Screening crystals that contain titanium by volume per atom

Which of 10 crystals that contain titanium has a volume per atom of 15.90 Å³, within 0.20 Å³? We calculate the volume per atom for one candidate at a time, using PBE in VASP 6.6.1.

The mean atomic mass of each candidate is already known. It is listed below.

| candidate | structure | mean atomic mass (u) |
|---|---|---|
| Sr2ZrTiO6 | Pmm2 | 41 |
| Ti3Pt3SiGe2 | C222_1 | 100 |
| Ti2Mo2CN3 | P3m1 | 43 |
| Ti4CN | I-4m2 | 36 |
| TiAl4W | F222 | 57 |
| BaSrTi2O6 | Imm2 | 42 |
| Ti2MnC2 | P4/mbm | 35 |
| Ti3CrFe4S8 | P-3m1 | 42 |
| TiTaAl5Co | P4/mmm | 53 |
| Ti2Co | CdI2 type | 52 |

I used a trend from earlier results for crystals that contain titanium. In these, a higher mean atomic mass mostly comes with a larger volume per atom. We start with Sr2ZrTiO6. The result is 13.41 Å³. Since the result is too low, we look for a higher mean atomic mass. TiAl4W has 57 u. Its result is 15.98 Å³. The value is close enough to 15.90 Å³. This crystal is the answer.